Which of 8 crystals of space group P-43m has a Debye temperature of 228.64 K, within 1.00 K? You calculate the Debye temperature for one candidate at a time with SevenNet-0+D3(BJ) in SevenNet 0.13.0. The following table shows, for each candidate, the mean nearest-neighbour distance that earlier calculations report.

| candidate | mean nearest-neighbour distance (Å) |
|---|---|
| La3GdPt4Bi4 | 2.9316 |
| SrLi3AlTe4 | 2.7489 |
| Zr3HfS8 | 2.5707 |
| LaGd3Pt4Bi4 | 2.8993 |
| SrLi3InTe4 | 2.8578 |
| SrLi3GaTe4 | 2.7649 |
| SrLi3ScTe4 | 2.8468 |
| RbK3Na4Te4 | 3.3384 |

For crystals of space group P-43m, previous calculations show that mean nearest-neighbour distance and Debye temperature mostly move in opposite directions. A larger mean nearest-neighbour distance thus points to a lower Debye temperature, and we choose accordingly.

The first candidate is SrLi3ScTe4, and its Debye temperature comes out as 138.42 K. Too low, so you choose SrLi3AlTe4, whose mean nearest-neighbour distance is smaller at 2.7489 Å. The calculation gives 172.78 K. A straight line through the last two results puts the target at a mean nearest-neighbour distance of about 2.5897 Å. Of the candidates left, Zr3HfS8 comes nearest with 2.5707 Å, and it gives 228.64 K. Zr3HfS8 meets the target with 228.64 K, after three runs.